The aim is to find the thickness of a film with (100) faces that gives SiO2 (rutile) an ionisation energy of 9.068 eV, within 0.006 eV. This is worked out with a series of calculations using LAK in VASP 6.6.1. The atomic positions and cell shapes come from an earlier relaxation with r2SCAN. Runs are possible at 6.3, 8.4, 10.5 and 12.6 Å, and at no other settings.

The first run, at 8.4 Å, gives 9.157 eV.

That lies above the target. To see which way to go, a second run is made at 6.3 Å, and it gives 9.190 eV.

Moving that way took the value away from the target. On the other side, at 10.5 Å, the run gives 9.102 eV.

The result moved toward the target without reaching it. A run further on, at 12.6 Å, gives 9.068 eV.

This is close enough to the target of 9.068 eV, and the search stops.

For reference, here are all the runs, in the order they were carried out.

| thickness (Å) | ionisation energy (eV) |
|---|---|
| 8.4 | 9.157 |
| 6.3 | 9.190 |
| 10.5 | 9.102 |
| 12.6 | 9.068 |